Finding a crystal of the desired Fermi velocity among crystals of two elements

The search covered 8 crystals of two elements, and the aim was a Fermi velocity of 2.910 ×10⁵ m/s, within 0.200 ×10⁵ m/s. The Fermi velocity was obtained for each candidate in turn with PBEsol in VASP. The table below lists the volume per atom of the candidates, taken from earlier calculations.

```
candidate	volume per atom (Å³)
AuRu (WC type)	15.2
LiHg3 (Cu3Au type)	20.7
Ni3Sn (Cu3Au type)	12.4
TiCd (R-3m)	18.1
TiP2 (P6/mmm)	14.1
LiMg (R-3m)	20.8
ScSb (rock salt)	24.5
Cr3Si (Fm-3m)	11.2
```

Previous results had indicated that, among crystals of two elements, a larger volume per atom usually meant a higher Fermi velocity, and candidates were chosen with this in view.

The first crystal calculated was TiP2. Its Fermi velocity came out at 5.104 ×10⁵ m/s. The value lay above the target. The next candidate therefore had a smaller volume per atom: Cr3Si, with 11.2 Å³, which gave 2.972 ×10⁵ m/s. With this, the crystal in question had been found, and the search concluded.